On the minimum direct gap of crystals of three elements and the search for a target value

The aim is to find, among 11 crystals of three elements, a crystal whose minimum direct gap equals 2.02 eV to within 0.10 eV. Candidates are evaluated successively by r2SCAN calculations with GPAW 26.7.0. The geometries used here were obtained from an earlier relaxation with r2SCAN+rVV10. The candidates and their known mean atomic mass are listed as follows.

| candidate | structure | mean atomic mass (u) |
|---|---|---|
| CdSnO2 | P4mm | 65.8 |
| ZnGe2H6 | P2_1/c | 24.1 |
| GaBN2 | Aem2 | 27.1 |
| TiSn2S6 | P-31m | 53.1 |
| Ge2Sb2Se5 | P-3m1 | 87.1 |
| WMo3Te8 | Pmm2 | 124.4 |
| Sn2TeSe | Pmn2_1 | 111.0 |
| SnPbF4 | P4/nmm | 67.0 |
| ZnSnO2 | P4mm | 54.0 |
| SnPS3 | R-3 | 49.2 |
| Sc2Ge2Se5 | P-3m1 | 70.0 |

The choice of the next candidate is informed by earlier results for crystals of three elements, in which the minimum direct gap tends to be smaller where the mean atomic mass is higher.

The first candidate is Sn2TeSe, with a calculated minimum direct gap of 0.97 eV.

The result being too low, the search proceeds to Ge2Sb2Se5, whose mean atomic mass of 87.1 u is lower. It returns 0.34 eV.

For Ge2Sb2Se5, the value departed from the target against expectation, so the mean atomic mass alone does not determine the outcome. The search proceeds nonetheless. With the result too low, SnPS3 is selected for its lower mean atomic mass (49.2 u). Its calculated value is 1.95 eV.

With this result, the desired crystal has been found after three runs in total.